For GaAs (zinc blende), we need the share of Ga replaced by Al at which its volume per atom comes to 23.686 Å³ within 0.010 Å³. We find it with PBE runs in Quantum ESPRESSO. We can run at 0, 25, 50, 75 and 100 % only.

A first run at 75 % returns 23.562 Å³.

Too low so far. To find the right direction, a second run at 25 % is made, giving 23.683 Å³. The search ends at 25 % with 23.683 Å³, after two runs.